### Finding a set density among crystals that contain carbon

Task: among 14 crystals that contain carbon, find one with a density of 4.54 g/cm³, within 0.30 g/cm³. Method: MACE-MPA-0. Program: MACE. One candidate per run. For every candidate, the mean atomic mass is known in advance. It is listed below.

\begin{tabular}{lr}
\hline
candidate & mean atomic mass (u) \\
\hline
Ti3W3C2N4 (P3m1) & 65 \\
Li3AuB4C4 (P2/m) & 26 \\
Ti2TaC2 (P6\_3/mmc) & 60 \\
Hf4C3N (R-3m) & 96 \\
Ta3WC4 (C2/c) & 97 \\
Sc2Hf3C4O (R3m) & 69 \\
Ti6CrAlC4 (P-6m2) & 35 \\
Si7C (P-4m2) & 26 \\
Ti5C2N3 (R-3m) & 31 \\
SiGeC (P3m1) & 38 \\
HfW2Mo3C6 (P3m1) & 76 \\
Nb2C (Pbcn) & 66 \\
Ti2TaC3 (Immm) & 52 \\
TaVC (P3m1) & 81 \\
\hline
\end{tabular}

For crystals that contain carbon, earlier results link mean atomic mass and density. A higher mean atomic mass mostly comes with a higher density. The choice below follows this.

First candidate: Ti2TaC2. Its density comes out at 7.82 g/cm³.

The result is too high. Next is a crystal with a lower mean atomic mass: Ti6CrAlC4, with 35 u. It gives 4.58 g/cm³.

It matches 4.54 g/cm³ within the tolerance. The search ends with this crystal.